# Finding the thickness of a film with (110) faces that gives AlN (zinc blende) the electron affinity we want

We want the thickness of a film with (110) faces at which the electron affinity of AlN (zinc blende) reaches 2.506 eV, within 0.020 eV, and we find it with r2SCAN calculations in GPAW. The settings we can actually compute are 6.2, 9.3, 12.4 and 15.5 Å, and that is the full list.

At 6.2 Å, our first calculation gives 2.861 eV. Starting at an end of the range, we get a value that is too high. That leaves one direction to search in. 12.4 Å comes next and gives 2.546 eV.

Good direction, too short a step. We go further, to 15.5 Å, and get 2.498 eV. We are within the tolerance now, so we can stop. In total it takes three runs.